At which pressure does TiSe2 (CdI2 type) have a minimum optical phonon frequency of 139.73 cm⁻¹, within 0.50 cm⁻¹? This is determined with rev-vdW-DF2 calculations in VASP 6.6.1. The answer must come from runs at 0, 1.5, 3 and 6 GPa, since these are the only settings that can be computed.

At 0 GPa, the result is 138.41 cm⁻¹.

The opening run at the end of the available range fell short of the target. With one side excluded, 3 GPa is tried next. It gives 143.41 cm⁻¹.

The target lies between the results at 0 GPa and 3 GPa. The next run, at 1.5 GPa, gives 141.07 cm⁻¹.

Look at 0 GPa and 1.5 GPa. No other setting lies between them. The target of 139.73 cm⁻¹ falls between their results. But both results miss the tolerance. So the search ends with 0 GPa as the closest, at 138.41 cm⁻¹. Drawing a straight line between the two results gives about 0.7 GPa.